## Matching a target volume per atom across crystals of two elements

We search 10 crystals of two elements for a volume per atom of 14.63 Å³ within 0.60 Å³, calculating each candidate separately with PBEsol+D4 in GPAW 26.7.0. The mean atomic mass is available in advance for every candidate and appears in the table below.

```
candidate     structure  mean atomic mass (u)
Sc2C       antifluorite                 33.97
SbAs                R3m                 98.34
SnSe2         CdI2 type                 92.22
AlRu          CsCl type                 64.03
CuO             WC type                 39.77
ZrC           NiAs type                 51.62
TiB2             P6/mmm                 23.16
MoS2              P-3m1                 53.36
InPd          CsCl type                110.62
ScAs          rock salt                 59.94
```

Earlier results for crystals of two elements show that those with a higher mean atomic mass mostly have a larger volume per atom. This guides the choice among the candidates.

1. First, we calculate ScAs and obtain 19.43 Å³.
2. The result exceeds the target. We pick Sc2C, with a lower mean atomic mass of 33.97 u, and obtain 14.24 Å³.

That matches the target of 14.63 Å³ within the tolerance, and the search ends after two runs.